## Screening films that contain silicon for a chosen value of work function

Using PBEsol in the unnamed plane-wave code, we calculate the work function of 12 films that contain silicon one at a time until one reaches 4.932 eV, within 0.030 eV.

For reference, the table lists the mean nearest-neighbour distance of each candidate, taken from earlier calculations.

| candidate | crystal structure | film | mean nearest-neighbour distance (Å) |
|---|---|---|---|
| Ti2PtIrSi4(100) | – | 8 Å, Pt at the surface | 2.47 |
| Si2Ge3Pb(010) | Imm2 | 12.2 Å | 2.46 |
| HfNi2Si2(100) | I4/mmm | 5.6 Å | 2.32 |
| OsSi(001) | P2_13 | 11.9 Å | 2.37 |
| Hf5Si2Ge3Te5(100) | – | 10 Å, Si at the surface | 2.78 |
| YCuAuSi2(100) | – | 8 Å, Au at the surface | 2.46 |
| HfNiSi2(100) | Pmn2_1 | 7.7 Å | 2.41 |
| NbSiAs(100) | P4/nmm | 7.0 Å | 2.56 |
| TiNbSi4(110) | F222 | 8.3 Å | 2.51 |
| HfTi2TaSi4(010) | – | 10 Å, Hf at the surface | 2.48 |
| Co2PtSi6(10-10) | P-3m1 | 6.6 Å | 2.28 |
| WSiO4(100) | Cmmm | 12.7 Å | 1.82 |

To decide which candidate to try, we rely on earlier results for films that contain silicon, in which those with a larger mean nearest-neighbour distance mostly have a smaller work function.

NbSiAs(100) is calculated first, and its work function is 4.537 eV. That is too low, so the next candidate should have a smaller mean nearest-neighbour distance: OsSi(001), with 2.37 Å, which gives 4.953 eV. This is the crystal we were looking for, so the search ends here after two runs.